Among 13 crystals of space group Cm that contain selenium, we search for one with a shear modulus of 26.15 GPa, within 0.70 GPa. Candidates are calculated one at a time with rVV10 in the unnamed code.

Earlier calculations give the volume per atom of each candidate, listed below.

| candidate | volume per atom (Å³) |
|---|---|
| TiSn2TeSeS4 | 25.2 |
| W2Te3Se | 25.4 |
| Ga4TeSe2S | 26.3 |
| SnSeS | 25.3 |
| Ga4Te2SeS | 27.9 |
| PtSeS | 20.5 |
| ZrHf2Se4S2 | 24.9 |
| Ga4SeS3 | 23.2 |
| W4TeSe7 | 22.1 |
| Bi2Te2Se | 34.6 |
| Ga4Se3S | 24.8 |
| W3Te5Se | 25.9 |
| GeSnPb6Se8 | 31.5 |

For crystals of space group Cm that contain selenium, earlier results show that a larger volume per atom mostly goes with a lower shear modulus, and the choice of candidates follows this. The search begins with W2Te3Se, at 29.38 GPa. This is too high, so a crystal with a larger volume per atom is next: Ga4Te2SeS, at 27.9 Å³. It gives 15.09 GPa. By a straight line through the two latest results, the target lies near a volume per atom of 26.0 Å³. W3Te5Se, at 25.9 Å³, is nearest and gives 25.83 GPa. The result meets the target of 26.15 GPa within tolerance, and the search ends with this crystal after three runs.